The aim is to find the share of Se replaced by Te at which Sn4Se3S5 (R3m) has a density of 4.861 g/cm³ to within 0.010 g/cm³. Each run is a PBE calculation in the unnamed plane-wave code. Calculations are available only at 0, 33.3, 66.7 and 100 %.

The search begins at 0 %, with a result of 4.667 g/cm³. At the end of the range, the first run fell short of the target. That leaves the settings on one side only. With 33.3 %, the result is 4.764 g/cm³. A straight line through the last two runs reaches the target at about 67 %. The nearest available setting is 66.7 %, which gives 4.867 g/cm³. That matches the target of 4.861 g/cm³ within the tolerance, and the search stops here.

The table gives every run in the order of execution.

\begin{tabular}{lr}
\hline
share replaced (\%) & density (g/cm³) \\
\hline
0 & 4.667 \\
33.3 & 4.764 \\
66.7 & 4.867 \\
\hline
\end{tabular}